**Screening crystals that contain zinc by maximum zone-centre phonon frequency without LO shift**

Calculations with SevenNet-0, run in SevenNet 0.13.0, are used here to find which of 11 crystals that contain zinc has a maximum zone-centre phonon frequency without LO shift of 594 cm⁻¹, within a tolerance of 10 cm⁻¹, testing one candidate at a time.

Earlier calculations already provide the bulk modulus of each candidate, as listed below.

| candidate | structure | bulk modulus (GPa) |
|---|---|---|
| MgZn2CdO4 | R3m | 113.16 |
| Zn4HgS5 | R3m | 64.08 |
| Zn2Al3InO8 | R-3m | 168.06 |
| Zn4CdO5 | I-4m2 | 122.18 |
| MgZn2CdO4 | P-42m | 115.97 |
| LiZn5O3F5 | R3m | 94.17 |
| ZnSiSb2 | P3m1 | 50.36 |
| Zn2AlIn3O8 | R-3m | 145.28 |
| ScZnAlO4 | R3m | 166.31 |
| MgZn5Te6 | R3 | 40.96 |
| ZnSnO3 | R32 | 153.39 |

The choice of candidates is guided by what earlier results show for crystals that contain zinc: a higher bulk modulus usually comes with a higher maximum zone-centre phonon frequency without LO shift. For MgZn2CdO4 (P-42m), tried first, the maximum zone-centre phonon frequency without LO shift is 493 cm⁻¹. Too low, so we move to a higher bulk modulus. The choice is ZnSnO3, whose bulk modulus is 153.39 GPa, and its result is 617 cm⁻¹. A straight line through the last two results puts the target at a bulk modulus of about 146.45 GPa. Of the candidates left, Zn2AlIn3O8 comes nearest (145.28 GPa), and it gives 594 cm⁻¹. The value now falls within the accepted range around the target, so this is the crystal the search was after.